Pressure as a control on the lattice parameter c of LaYTi2O6 (P4/mmm)

The aim here is to find the pressure at which LaYTi2O6 (P4/mmm) attains a lattice parameter c of 3.871 Å, to within 0.003 Å. The lattice parameter c is computed with MACE-MPA-0 in MACE. No settings other than 0, 3, 6 and 9 GPa were considered in the runs.

The first run, at 0 GPa, gives 3.924 Å.

The current value is too high, and the physics offers a clear guide here: pressure usually shortens the lattice parameters. Following this, the search turns to 6 GPa, where the value is 3.887 Å.

A linear estimate from the last two results places the target near 8.6 GPa. We therefore run at 9 GPa, the closest available setting, and obtain 3.871 Å.

With the result now inside the tolerance, the search ends. It required three runs in all.